Searching among crystals of space group C2/m for a wanted maximum atomic spin moment

I tried to identify which of 13 crystals of space group C2/m has a maximum atomic spin moment matching 0.637 μB within 0.100 μB. For this I ran PBEsol calculations in VASP 6.6.1, one candidate at a time. The crystal structures used here had already been relaxed with PBE.

From earlier calculations, I already knew the density of states near the Fermi level of each candidate. These values are listed here:

| candidate | DOS within 0.2 eV of the Fermi level (states/eV per atom) |
|---|---|
| Cr3Te4 | 0.350 |
| Cr3Se4 | 0.339 |
| Co3Pd | 1.062 |
| CrAl8W | 0.433 |
| Fe3Ni4 | 0.982 |
| CoCu2Ag | 0.918 |
| Ni2Au | 1.556 |
| Na2CrFeF6 | 0.692 |
| Fe7Ni | 0.880 |
| Cr3S4 | 0.402 |
| FeCo2Ni | 1.087 |
| CoRu | 1.299 |
| FeNi6Os | 1.159 |

I chose the next candidate based on earlier results for crystals of space group C2/m, where a higher density of states near the Fermi level usually comes with a smaller maximum atomic spin moment.

The search started with CoCu2Ag, whose maximum atomic spin moment turned out to be 1.583 μB. This was too high, so I chose a crystal with a higher density of states near the Fermi level next: CoRu, whose density of states near the Fermi level is 1.299 states/eV per atom. It gave 0.962 μB. From a linear estimate based on the last two results, the target should lie near a density of states near the Fermi level of 1.498 states/eV per atom. The closest remaining candidate was Ni2Au, at 1.556 states/eV per atom, which gave 0.663 μB. That meets the target of 0.637 μB within the tolerance, so this is the crystal I wanted, found after three runs.